The task was to identify, among 8 sheets that contain selenium, a crystal with an ionisation energy of 5.1 eV ± 0.1 eV. I calculated candidates one by one using PBEsol+D3(BJ) in VASP. Before these calculations, I relaxed all structures with PBE+D3(BJ). The table below gives the band gap of each candidate, taken from earlier calculations.

| candidate | form | band gap (eV) |
|---|---|---|
| In2SeS | 2 layers | 1.188 |
| SnSeS | 2 layers | 0.805 |
| Sb2TeSeS | 3 layers | 0.470 |
| As4Se3S3 | single layer | 0.814 |
| GeAsSe | 2 layers | 1.599 |
| GaSe | 2 layers | 1.393 |
| Bi3SbTe3Se3 | 2 layers | 0.357 |
| InSe | single layer | 1.615 |

For sheets that contain selenium, earlier results show that a larger band gap mostly goes with a higher ionisation energy, and I choose the next candidate on that basis. Starting candidate: SnSeS, result 6.2 eV. The result is above the target. Next came Bi3SbTe3Se3, with a smaller band gap of 0.357 eV, which gave 5.2 eV. This crystal is the one I was looking for.